Reaching a set density in Zn3CdTe4 (P-43m) by adjusting the share of Te replaced by Se

Which share of Te replaced by Se brings the density of Zn3CdTe4 (P-43m) to 5.781 g/cm³, give or take 0.010 g/cm³? The answer comes from PBEsol calculations in GPAW 26.7.0. Results are available for 0, 25, 50, 75 and 100 %, and nowhere in between.

A first calculation at 75 % yields 5.583 g/cm³. This is too low, and one run does not show which way to go, so a second run follows at 50 %. It gives 5.676 g/cm³. A linear estimate from the previous two runs gives about 22 %. Next comes 25 %, the nearest available setting, with 5.753 g/cm³. Still short of the target, though in the right direction. Going on to 0 % gives 5.815 g/cm³. Between 0 % and 25 %, two neighbouring settings, the results bracket 5.781 g/cm³, but neither is within the tolerance. 25 % is the nearer of the pair and gives 5.753 g/cm³. Drawing a straight line between the two results suggests that the target would be reached at about 14 %.